Goal: a volume per atom of 20.173 Å³ for ZrPtS4 (P2/m), within 0.030 Å³, set by biaxial strain in the (100) plane. All runs are rev-vdW-DF2 calculations in VASP. Runs are possible only at -0.75, 0, +0.75 and +1.5 %.

The first run, at 0 %, gives 20.335 Å³. Stretching a crystal usually gives it more volume. As the value is too high, -0.75 % is the next setting to try. It gives 20.163 Å³. The target is met within the tolerance, which ends the search.